Search among crystals of three elements for a target volume per atom

Among 9 crystals of three elements, one with a volume per atom of 12.80 Å³, within 0.30 Å³, was sought. Each candidate was calculated in turn with r2SCAN+D3(BJ) in the unnamed plane-wave code.

The mean atomic mass of every candidate was already known and is listed below.

| candidate | mean atomic mass (u) |
|---|---|
| BaSnF4 (P4/nmm) | 55 |
| VMoO5 (P4/n) | 32 |
| CaCl2O4 (Ccce) | 25 |
| GaAlN2 (R-3m) | 31 |
| AlGaTe5 (Cm) | 105 |
| VBiC2 (P6_3mc) | 71 |
| KNbO3 (R3m) | 36 |
| GaBP2 (Cm) | 36 |
| H8C13O (P2/c) | 8 |

Candidates were chosen using a trend seen in earlier results for crystals of three elements, where a higher mean atomic mass mostly came with a larger volume per atom.

The search started from VBiC2, which gave 17.09 Å³. Since the value was too high, BaSnF4 was calculated next, as its mean atomic mass of 55 u was lower. The result was 16.95 Å³. To bring the value down, a lower mean atomic mass was needed. KNbO3, with a mean atomic mass of 36 u, came next and gave 12.86 Å³. The target of 12.80 Å³ was met by KNbO3, at 12.86 Å³, after three runs.